To find the biaxial strain in the (010) plane at which TaNbN2 (Pmm2) has a volume per atom of 11.35 Å³, within 0.02 Å³, a series of PET-OMat-S calculations was run in UPET. Only the settings -1, 0, +1 and +2 % were available for the runs.

The search begins at 0 %, with a result of 11.03 Å³. At this point the result is too low. It is known that stretching a crystal usually gives it more volume. This points the search toward +2 %, where the value is 11.36 Å³. This is within the tolerance of the target, so the search ends here. If one interpolates between the runs, 11.35 Å³ is obtained exactly at approximately +1.94 %.